## Finding the biaxial strain in the (100) plane that gives Hf3CN2 (P2/m) the volume per atom I want

The question is at which biaxial strain in the (100) plane the volume per atom of Hf3CN2 (P2/m) reaches 11.976 Å³, within 0.030 Å³, and r2SCAN calculations in VASP 6.6.1 are used to find it. The choice is restricted to 0, +1, +2 and +3 %, since those are the only settings at which runs can be made.

The first run, at +3 %, gives 12.321 Å³. Because stretching a crystal usually gives it more volume, a result that is too high points toward +1 %. Running that setting gives 11.974 Å³. That meets the target within the tolerance, so we can stop here. For exactly 11.976 Å³, the interpolation between runs points to roughly +1.01 %.